The aim here is to find the pressure at which the lattice parameter a of La3YAl4O12 (Im-3m) reaches 7.5315 Å, within 0.0070 Å. Calculations with PET-OMat-S in UPET 0.3.1 provide the answer. Runs are available at 0, 3, 6 and 12 GPa and at no other settings.

The first run, at 0 GPa, gives 7.5722 Å. So far the result is too high. Physics offers a guide here: pressure usually shortens the lattice parameters. Following that hint, the next run uses 3 GPa and yields 7.5347 Å. This is within the tolerance of the target value, so no further runs are needed.